Using VASP 6.6.1 with PBEsol, we search for the strain along [100] under uniaxial stress that brings the minimum direct gap of MgZnSi2N4 (P2_1) to 4.025 eV within 0.006 eV. Calculations are available only at -0.8, 0, +0.8 and +1.6 %.

The search begins at 0 %, with a result of 3.996 eV. This is too low, and one run does not show which direction raises it. A second run at +0.8 % gives 3.953 eV. The last two results, joined by a straight line, meet the target at roughly -0.54 %. At -0.8 %, the nearest setting, the calculation yields 4.023 eV. No further adjustment is required, as this result meets the tolerance.

All runs described above are listed below in the order performed.

\begin{tabular}{lr}
\hline
strain (\%) & minimum direct gap (eV) \\
\hline
0 & 3.996 \\
0.8 & 3.953 \\
-0.8 & 4.023 \\
\hline
\end{tabular}